### Selection of crystals that contain sulfur by density

The question considered here is which of 14 crystals that contain sulfur has a density of 3.34 g/cm³, within 0.08 g/cm³. The density is calculated for one candidate at a time with WC in SIESTA.

The mean atomic mass is already known for each candidate and is listed below:

| candidate | structure | mean atomic mass (u) |
|---|---|---|
| SrCd2S3 | Cmmm | 68 |
| CsRbSCl6 | F-43m | 51 |
| Ga2S3 | Imm2 | 47 |
| Ge2TeS | Pm | 76 |
| Zn4Te3S | P-43m | 85 |
| Co3Ge2S2 | R-3m | 55 |
| CaCuSO | Cmcm | 38 |
| Ga4Ag2As2Se3S | C2 | 76 |
| HfTi3S7O | Amm2 | 47 |
| CaCd2S3 | Cmmm | 60 |
| ZnCd5S6 | R3 | 68 |
| GeS2 | P3_121 | 46 |
| Ba2Se3S | Pc | 91 |
| ZnAg2SnS4 | I-42m | 66 |

The choice follows a trend seen in earlier results for crystals that contain sulfur, in which a higher mean atomic mass mostly goes with a higher density.

The search begins with Ge2TeS. Its density is calculated to be 5.14 g/cm³. This is too high, so a crystal with a lower mean atomic mass is taken next: GeS2, whose mean atomic mass is 46 u. It gives 3.33 g/cm³. Its value lies within the tolerance, and this crystal is accordingly the one that was sought. The search required two runs.